Which of the 10 crystals of space group Pmmm has a bulk modulus of 172.94 GPa, give or take 6.00 GPa? I checked one candidate at a time with PBE calculations in CP2K 2026.2.

From calculations done before, the formation energy of each candidate is as follows:

```
candidate    formation energy (eV/atom)
Cs2Pb2I3Br3                      -1.290
Ti3NbSi2Ge2                      -0.437
TiVSi2                           -0.415
Cs2Ge2I3Br3                      -1.094
ZrTaGe2                          -0.287
CsPbI2Cl                         -1.289
SnPb3Se2S2                       -0.514
HfVSi2                           -0.321
Ti2NbVSi4                        -0.422
VWSi2                            -0.073
```

Earlier results for crystals of space group Pmmm show that those with a higher formation energy mostly have a higher bulk modulus as well, so I used that to guide the choice. The first candidate was Ti3NbSi2Ge2, and its bulk modulus came out as 129.33 GPa. The value was below the target. Going to a higher formation energy meant VWSi2, at -0.073 eV/atom, which gave 199.16 GPa. A straight line through the last two results puts the target at a formation energy of about -0.210 eV/atom. Of the candidates left, ZrTaGe2 comes nearest (-0.287 eV/atom), and it gave 130.12 GPa. Unfortunately, the search ended without finding it. What the results and the search rule point to is a formation energy between -0.287 eV/atom and -0.073 eV/atom, and there is no untested candidate left in that range. The closest value was that of VWSi2, at 199.16 GPa.